### Which thickness of a film with (10-10) faces gives MnZnTe2 (P-3m1) the wanted work function

The task is to find the thickness of a film with (10-10) faces at which MnZnTe2 (P-3m1) has a work function of 4.823 eV, to within 0.006 eV. The calculations use PBE in Quantum ESPRESSO. The calculations can be set up for the following settings and no others: 3.6, 7.1, 10.7 and 14.2 Å.

The search begins at 10.7 Å, with a result of 4.811 eV.

The result falls short of the target. A second run at 3.6 Å is needed to see the trend, and it yields 4.618 eV.

Since the last change led away from the target, we try 14.2 Å instead and obtain 4.826 eV.

The value is close enough to the target, so the search ends after three runs.